We sought the biaxial strain in its plane at which the ionisation energy of VBrO (single layer) reaches 5.67 eV, within 0.01 eV, using r2SCAN calculations in the unnamed plane-wave code. Only the settings 0, +1, +2 and +4 % are accessible in the present set of runs.

At 0 %, the initial calculation yields 5.56 eV. +1 % was tried next, because the first run, made at the end of the range of settings, gave a value that was too low and left candidates on one side only. It gave 5.61 eV. The linear estimate from the last two runs is about +2.2 %. Choosing the nearest setting, +2 %, gives 5.67 eV. The result agrees with the target of 5.67 eV within the tolerance, so the search stopped here.